The question is at which share of Sb replaced by As the maximum zone-centre vibration frequency of GaInSb2 (R3m) comes to 233.80 cm⁻¹ to within 2.00 cm⁻¹. It is answered by calculations with PBEsol in the unnamed plane-wave code. No setting other than 0, 16.7, 66.7, 83.3 and 100 % can be used in the runs.

An initial run at 100 % returns 244.89 cm⁻¹.

The first run used an end setting of the range and its result was too high, so only settings on one side remain. The next is 66.7 %, which gives 235.05 cm⁻¹. With this result inside the tolerance, the search is concluded.